Among 12 films with (110) faces, we are looking for one with an ionisation energy of 4.79 eV, within 0.10 eV. We compute the ionisation energy for one crystal after another, using HSE06@PBE in GPAW. We took the structures as relaxed with PBE and did not relax them again.

Earlier calculations give us the band gap of every candidate, as listed here:

| candidate | crystal structure | film | band gap (eV) |
|---|---|---|---|
| Li2O(110) | antifluorite | 11.5 Å | 4.85 |
| Cs2HgO2(110) | I4/mmm | 6.4 Å | 3.54 |
| NbBO4(110) | I4_1/amd | 8.9 Å | 4.69 |
| Ga2AsP(110) | Pmc2_1 | 10.3 Å | 1.89 |
| Pb2SeS(110) | P4mm | 18.4 Å | 1.43 |
| Ge2N2O(110) | Imm2 | 8.8 Å | 2.90 |
| KCl(110) | CsCl type | 10.9 Å | 5.44 |
| MgSnP2(110) | I-42d | 8.4 Å | 1.80 |
| ZnTe(110) | zinc blende | 13.1 Å | 2.30 |
| MgSe(110) | rock salt | 9.7 Å | 1.65 |
| SiO2(110) | C222_1 | 13.1 Å | 3.46 |
| BaSrCl2F2(110) | Imma | 6.5 Å | 6.28 |

We can use a trend from earlier results: among films with (110) faces, the band gap and the ionisation energy mostly rise together. So when the ionisation energy should be higher, we pick a candidate whose band gap is larger.

1. We begin with SiO2(110). The calculation gives 7.89 eV.
2. Too high. Pb2SeS(110), whose band gap is 1.43 eV, is smaller in band gap and gives 4.81 eV.

That settles it: this is the crystal we were looking for, found after two runs.